The task is to find which of 12 crystals that contain tantalum has a density of states near the Fermi level of 0.747 states/eV per atom, within 0.050 states/eV per atom. The density of states near the Fermi level is calculated for one candidate at a time, with AM05 in VASP.

From earlier calculations, the volume per atom of each candidate is already known, and the values are listed below.

```
candidate           volume per atom (Å³)
TaRe2 (CdI2 type)                   15.4
Zr3TaC4 (Pm-3m)                     12.2
TaCrN2 (P4/mmm)                      9.6
TiTaSn2O6 (P4/mmm)                  12.5
Ta2VCN2 (Amm2)                      10.9
Ta2SiGe (Immm)                      15.8
TiTaGe2O6 (Fm-3m)                   12.0
TaNiSi2 (Pmn2_1)                    12.9
Ca2ZrTaO6 (P4/mmm)                  13.2
TaWMo2P4 (Amm2)                     14.4
HfTa (P4/mmm)                       19.5
TiTaNb2 (P4mm)                      17.3
```

To decide which candidate to try, we rely on earlier results for crystals that contain tantalum, in which those with a larger volume per atom mostly also have a higher density of states near the Fermi level.

For the first candidate, TaCrN2, the calculation gives 0.432 states/eV per atom. As this falls short, the next choice is TiTaGe2O6, whose volume per atom of 12.0 Å³ is larger, and its result is 0.432 states/eV per atom. That is too low, so the next candidate should have a larger volume per atom: TaWMo2P4, with 14.4 Å³, which gives 0.381 states/eV per atom. With TaWMo2P4, the value moved away from the target instead of towards it, which shows that the volume per atom is not the only factor. We continue the search. Since the result is below the target, we turn to a crystal with a larger volume per atom, namely TiTaNb2 (17.3 Å³). It gives 1.619 states/eV per atom. A straight line through the last two results puts the target at a volume per atom of about 15.3 Å³. Of the candidates left, TaRe2 comes nearest with 15.4 Å³, and it gives 0.758 states/eV per atom. This is the crystal we were looking for, so the search ends here after five runs.